Runs with PBE in SIESTA 5.4.2 are used to find the pressure at which the lattice parameter b of Ni2Pt2Si3Ge (Pm) equals 3.490 Å within 0.003 Å. Calculations are available only at the following settings: 0, 2.5, 5, 7.5 and 10 GPa.

The first run, at 7.5 GPa, gives 3.473 Å. So far the result is too low. It is known that pressure usually shortens the lattice parameters. The search therefore continues with 2.5 GPa and obtains 3.506 Å.

The last two runs, joined by a straight line, point to about 4.9 GPa. The run at 5 GPa, the nearest setting, gives 3.489 Å. Here the result meets the tolerance, and the search ends.